This search covers 11 crystals that contain hafnium. The aim is a band gap of 4.4 eV, within 0.2 eV, calculated with PBEsol in ABINIT 10.8.3, one crystal after another. We take structures that were relaxed beforehand with PBE, not with the method of these calculations.

For guidance we list the known mean atomic mass of each candidate:

```
candidate         structure  mean atomic mass (u)
HfMo                   Cmmm                137.22
SrHfO3     cubic perovskite                 62.82
ZrHfPb2O6               R3m                 78.01
Hf2TiC3               P-3m1                 73.48
HfO2                 Pca2_1                 70.16
BaSrHf2O6            P4/mmm                 67.79
Sr2HfTiO6              Amm2                 49.76
ZrHfNb2N4              Pmm2                 63.94
Ba2ZrHfO6             Fm-3m                 64.04
Li2HfO3                C2/c                 40.06
YHfRu2               P4/mmm                117.38
```

Earlier results for crystals that contain hafnium show that those with a higher mean atomic mass mostly have a smaller band gap. This guides the choice of candidates.

ZrHfNb2N4 goes first, with a band gap of 0.0 eV. That is too low, so we move to a crystal with a lower mean atomic mass: Li2HfO3, at 40.06 u. It gives 4.4 eV. That matches 4.4 eV, and the search ends with this crystal after two runs.